I want to find, among 9 crystals of space group I4/mmm that contain oxygen, one with a shear modulus of 42 GPa, within 3 GPa. I compute the candidates one after another with MACE-MPA-0 in MACE. Earlier calculations give the following formation energy for the candidates.

| candidate | formation energy (eV/atom) |
|---|---|
| YAgPt2O4 | -1.218 |
| Ba4ZrHfPb2O12 | -2.638 |
| Ce2CuO4 | -2.836 |
| HfTa2O6 | -2.905 |
| Sr4Ti2NbSnO12 | -2.975 |
| Sr4As2O | -1.650 |
| TaNbAl2Pb4O12 | -2.290 |
| Na12I2BrClO4 | -1.445 |
| Sr4TaNbAl2O12 | -3.114 |

Earlier results for crystals of space group I4/mmm that contain oxygen show that those with a higher formation energy mostly have a lower shear modulus. I use this to guide the choice of the next candidate. I begin with HfTa2O6 and obtain a shear modulus of 63 GPa. Since the result exceeds the target, I choose TaNbAl2Pb4O12, with a higher formation energy of -2.290 eV/atom. It yields 94 GPa. The result for TaNbAl2Pb4O12 went against the expected direction, so the formation energy is not all that matters. I carry on with the search. With the result above the target, I go to a higher formation energy and calculate YAgPt2O4 (-1.218 eV/atom). It gives 43 GPa. With this crystal the target is met, and I end the search after three runs.